The 8 crystals of space group Cmm2 are searched for a maximum zone-centre phonon frequency without LO shift of 280 cm⁻¹, within 20 cm⁻¹, by calculating one candidate at a time with SevenNet-l3i5 in SevenNet 0.13.0. The volume per atom of each candidate is known from earlier calculations:

\begin{tabular}{lr}
\hline
candidate & volume per atom (Å³) \\
\hline
Hf2TaWO8 & 12.647 \\
Hf2SiGeO8 & 10.724 \\
TiTaWMo & 16.539 \\
BaZrAg2Te4 & 35.866 \\
Zr2SiGeO8 & 11.008 \\
CaZrAg2Te4 & 29.133 \\
SrZrAg2Te4 & 33.363 \\
HfGe2SnO8 & 11.201 \\
\hline
\end{tabular}

The choice is guided by earlier results for crystals of space group Cmm2: where the volume per atom is larger, the maximum zone-centre phonon frequency without LO shift is mostly lower.

HfGe2SnO8 comes first and gives 786 cm⁻¹.

This is too high, so a crystal with a larger volume per atom comes next: CaZrAg2Te4, with 29.133 Å³. It gives 177 cm⁻¹.

Too low, hence a smaller volume per atom. TiTaWMo, at 16.539 Å³, gives 230 cm⁻¹.

Since the value is too low, the search moves to a smaller volume per atom: Hf2TaWO8 (12.647 Å³), giving 749 cm⁻¹.

Volume per atom of the wanted crystal, as inferred from the results and the search rule: between 12.647 Å³ and 16.539 Å³. No untried candidate lies in this range, so the search stops here. The closest value, 230 cm⁻¹, belongs to TiTaWMo.